The question here is at which biaxial strain in the (010) plane the band gap of Y2GeSnO7 (Cm) reaches 3.32 eV, to within 0.01 eV. We answer it with PBE calculations in VASP. Keep in mind that the search is limited to the settings -2.25, -1.5, -0.75 and 0 %, because runs can only be carried out at these.

We begin at 0 % and obtain 3.28 eV. With the starting setting at one extreme and its result too low, the remaining options all lay in one direction. Following that direction, −1.5 % was run next and gave 3.34 eV. From a linear estimate based on the last two runs, about −1.00 % should reach the target. The closest setting available is −0.75 %, giving 3.32 eV. That is close enough to the target of 3.32 eV, and no further runs were needed. In total the search took three runs.